This example searches among 13 crystals that contain nitrogen. The goal is a minimum direct gap of 4.6 eV, within 0.1 eV. Each run calculates one candidate with r2SCAN in VASP. Structure relaxation was done earlier, with PBE. For every candidate we already know the mean atomic mass. The table gives it.

| candidate | mean atomic mass (u) |
|---|---|
| CsLaNF (R3m) | 76.21 |
| AlNO4 (P3_121) | 17.50 |
| InAlN2 (Pmn2_1) | 42.45 |
| ScAlGa2N4 (P3m1) | 33.43 |
| Sc2GaInN4 (I-4m2) | 41.31 |
| AlN (zinc blende) | 20.49 |
| YSc2In3N6 (Cm) | 50.61 |
| YGaBN3 (P3m1) | 35.24 |
| GaAl3N4 (R-3m) | 25.84 |
| YAl3Ga2N6 (Cm) | 32.78 |
| Sc2AlGaIn2N6 (Cm) | 41.69 |
| TiInCN (R3m) | 47.18 |
| YSc2N3 (C2/m) | 36.81 |

What do earlier results tell us? For crystals that contain nitrogen, the minimum direct gap is mostly smaller when the mean atomic mass is higher. We pick candidates with this in mind.

First we calculate Sc2AlGaIn2N6. This gives 2.1 eV. We are too low. A crystal with a lower mean atomic mass should help. AlNO4 has 17.50 u and gives 6.1 eV. Draw a straight line through the last two points. It meets the target near a mean atomic mass of 26.57 u. The closest remaining candidate is GaAl3N4 (25.84 u). The result is 4.3 eV. A straight line through the last two results puts the target at a mean atomic mass of about 24.45 u. Of the crystals left, AlN comes nearest, with 20.49 u. It gives 4.6 eV. For AlN we get 4.6 eV. This is close enough to 4.6 eV. In total we made four runs.